One at a time, 8 crystals of space group P3m1 are calculated with rSCAN in GPAW until one shows a minimum direct gap of 2.9 eV, within 0.1 eV. Before these calculations, the structures were relaxed with another method, PBEsol.

The following table gives the known mean atomic mass of each candidate.

```
candidate,mean atomic mass (u)
AlGaInN3,42.3
KAgB2H8,14.7
MgZnCd2Se4,78.8
NaAgB2H8,13.4
Zn2CdS3,56.6
Zn3Te2S,80.6
AlGa2Sb3,88.6
LiAgB2H8,12.0
```

Among crystals of space group P3m1, a higher mean atomic mass has mostly gone with a smaller minimum direct gap in earlier results, and this guides the search. For LiAgB2H8, the first candidate, the result is 3.9 eV. Since the result is too high, the next candidate has a higher mean atomic mass. This is AlGaInN3, at 42.3 u, and it gives 1.2 eV. Taking a straight line through the last two results, a mean atomic mass of about 23.2 u should meet the target. This makes KAgB2H8, at 14.7 u, the next choice, and it gives 3.5 eV. Taken together, the results so far and the rule guiding the search place the sought crystal at a mean atomic mass between 14.7 u and 42.3 u. None of the candidates not yet computed falls in that range, so the search closes after three runs without a match. The nearest value came from KAgB2H8, at 3.5 eV.